Among 13 crystals of three elements, one with a maximum zone-centre phonon frequency without LO shift of 166 cm⁻¹ within 20 cm⁻¹ is sought. Candidates are calculated one after the other with PET-OMAD-S using UPET. Values of the mean atomic mass, available beforehand for every candidate, are collected in the table below.

\begin{tabular}{lrr}
\hline
candidate & structure & mean atomic mass (u) \\
\hline
Sr2RuH6 & Fm-3m & 31.37 \\
LaYS3 & P3m1 & 64.80 \\
CaRu4Sn6 & I-42m & 105.15 \\
GaInP2 & P-4m2 & 61.62 \\
AlGa2Bi3 & P-3m1 & 132.23 \\
ZrTi4N5 & I4/m & 35.27 \\
Ga2In5N7 & R3m & 57.97 \\
TaNbMo2 & Cmm2 & 116.44 \\
TaPt2Si & Pmc2\_1 & 149.80 \\
ZrTi2N3 & P2/m & 38.16 \\
TiSi2C3 & I-4m2 & 23.34 \\
HfTiSi & P6\_3/mmc & 84.81 \\
HfMoN2 & P-3m1 & 75.61 \\
\hline
\end{tabular}

The choice of candidates draws on earlier results for crystals of three elements, which indicate that a higher mean atomic mass mostly goes together with a lower maximum zone-centre phonon frequency without LO shift.

For CaRu4Sn6, the first crystal considered, the maximum zone-centre phonon frequency without LO shift comes out as 272 cm⁻¹. Since the result exceeds the target, the next candidate is chosen with a higher mean atomic mass. This is TaNbMo2, with a mean atomic mass of 116.44 u, and its calculation yields 236 cm⁻¹. A linear estimate from the last two results puts the target near a mean atomic mass of 138.39 u. The closest remaining candidate is AlGa2Bi3 (132.23 u), which yields 166 cm⁻¹. As this value is within the tolerance of the target, the search is concluded, and this crystal is the one sought.